The goal is to find the strain along [100] under uniaxial stress that gives SnSiO4 (Cmmm) a mean nearest-neighbour distance of 1.8524 Å, within 0.0010 Å. Calculations with PBE+D3 in SIESTA are used for this. The calculations can only be done at -1.6, -0.8, 0, +0.8 and +1.6 %.

The search begins at 0 %. Here the result is 1.8559 Å. So far the result is too high. Since stretching a crystal usually moves its atoms apart, the next setting should be −0.8 %. The run with −0.8 % gives 1.8504 Å. No setting meets the target of 1.8524 Å. It falls between the results for −0.8 % and 0 %, which are neighbours. Both results miss the tolerance. The best choice is −0.8 %, which gives 1.8504 Å. Linear interpolation puts the target at about −0.51 %.